### Crystals that contain tungsten: locating a crystal with a prescribed minimum direct gap

Among 8 crystals that contain tungsten, the aim was to find one with a minimum direct gap of 1.925 eV within 0.040 eV. The minimum direct gap was calculated for one candidate at a time with PBE0@PBE in GPAW. The geometries used here were taken from earlier relaxations with rev-vdW-DF2.

For all candidates, the mean atomic mass had been determined previously. The values are listed below.

```json
[
  {"candidate": "WSeS (R3m)", "mean atomic mass (u)": 98.3},
  {"candidate": "WMoS4 (Cc)", "mean atomic mass (u)": 68.0},
  {"candidate": "W3MoSe8 (Pmm2)", "mean atomic mass (u)": 106.6},
  {"candidate": "WMo3Te6Se2 (P-6m2)", "mean atomic mass (u)": 116.3},
  {"candidate": "WMo3Te8 (Pmm2)", "mean atomic mass (u)": 124.4},
  {"candidate": "WBr2O2 (Pmma)", "mean atomic mass (u)": 75.1},
  {"candidate": "WSiP2O8 (Pm)", "mean atomic mass (u)": 33.5},
  {"candidate": "WMoSe4 (Cc)", "mean atomic mass (u)": 99.3}
]
```

The choice was guided by earlier results for crystals that contain tungsten, in which a higher mean atomic mass mostly went with a smaller minimum direct gap. For WSiP2O8, the first crystal calculated, the result was 3.205 eV. The value was above the target. A crystal with a higher mean atomic mass, WMo3Te6Se2 at 116.3 u, was calculated next and yielded 1.770 eV. Fitting a straight line to the last two points gave a mean atomic mass of roughly 107.4 u for the target. The candidate nearest to this, W3MoSe8 (106.6 u), gave 2.216 eV. No further candidate was calculated. Taken together, the results and the search rule indicated mean atomic mass between 106.6 u and 116.3 u for the wanted crystal, yet no untried candidate had a value there. Of all the results, that of WMo3Te6Se2 came closest, with 1.770 eV.